We're looking among 13 crystals of space group P-3m1 for one with a mean nearest-neighbour distance of 2.314 Å, give or take 0.030 Å. Each candidate is calculated with rev-vdW-DF2 in VASP 6.6.1, one after the other.

Here's the mean atomic mass of each candidate, known before we start.

```json
[
  {"candidate": "BeSe", "mean atomic mass (u)": 44},
  {"candidate": "In2TeSe", "mean atomic mass (u)": 109},
  {"candidate": "CuAgB2C2", "mean atomic mass (u)": 36},
  {"candidate": "GeBi2Sb2Se7", "mean atomic mass (u)": 107},
  {"candidate": "VTeSe", "mean atomic mass (u)": 86},
  {"candidate": "Mn2Ge2O5", "mean atomic mass (u)": 37},
  {"candidate": "Mg2In2Te2O3", "mean atomic mass (u)": 65},
  {"candidate": "GeP", "mean atomic mass (u)": 52},
  {"candidate": "In2CdSnO6", "mean atomic mass (u)": 56},
  {"candidate": "ReWSe4", "mean atomic mass (u)": 114},
  {"candidate": "Zn2Sb2O5", "mean atomic mass (u)": 50},
  {"candidate": "Ti3Te2Se4", "mean atomic mass (u)": 79},
  {"candidate": "In2Se3", "mean atomic mass (u)": 93}
]
```

We can lean on what is known for crystals of space group P-3m1. There, those with a higher mean atomic mass have mostly shown a larger mean nearest-neighbour distance, and this guides the choice.

First we calculate BeSe. The result is 2.235 Å. We're under the target, so the next candidate should have a higher mean atomic mass. Zn2Sb2O5 has 50 u, and it comes out at 2.202 Å. The rule of thumb doesn't hold for Zn2Sb2O5: the result got further from the target, so other things matter besides the mean atomic mass. We're under the target, so the next candidate should have a higher mean atomic mass. In2CdSnO6 has 56 u, and it comes out at 2.132 Å. Against what the rule of thumb suggests, In2CdSnO6 takes us further from the target, which shows the mean atomic mass isn't the whole story. We're under the target, so the next candidate should have a higher mean atomic mass. Ti3Te2Se4 has 79 u, and it comes out at 2.600 Å. Using a straight line through the two latest results, we'd want a mean atomic mass of about 65 u. Among those left, Mg2In2Te2O3 is nearest at 65 u, and its result is 2.306 Å. Since the result is within the tolerance of the target value, this is the crystal we wanted.